Picking a crystal by its band gap among crystals that contain beryllium

Which of these 12 crystals that contain beryllium has a band gap of 8.251 eV, within 0.200 eV? We calculate the band gap one candidate at a time with LDA in GPAW. The table shows the formation energy of every candidate, taken from earlier calculations.

\begin{tabular}{lrr}
\hline
candidate & structure & formation energy (eV/atom) \\
\hline
Zn2BeS3 & Imm2 & -0.996 \\
BeO & rock salt & -2.622 \\
BeMoO4 & F-43m & -2.501 \\
BeHgS2 & P3m1 & -0.601 \\
TaBeSi & P6\_3/mmc & -0.321 \\
BeHgS2 & P-4m2 & -0.667 \\
Be2BiI & P3m1 & 0.150 \\
Hf2Be2AlSb & P-6m2 & -0.248 \\
Be2SiSnN4 & Aem2 & -0.979 \\
MnZn3Be3Co & P-4m2 & -0.019 \\
BeCdSeS & P3m1 & -0.722 \\
Zn3BeS4 & P3m1 & -0.950 \\
\hline
\end{tabular}

For crystals that contain beryllium, earlier results point to a pattern: when the formation energy is higher, the band gap is mostly smaller. We choose candidates with that in mind. Starting with Zn2BeS3, we get 2.844 eV. The result falls short, so we pick BeO, whose formation energy is lower at -2.622 eV/atom. We get 8.378 eV. So BeO does it: 8.378 eV, reached in two runs.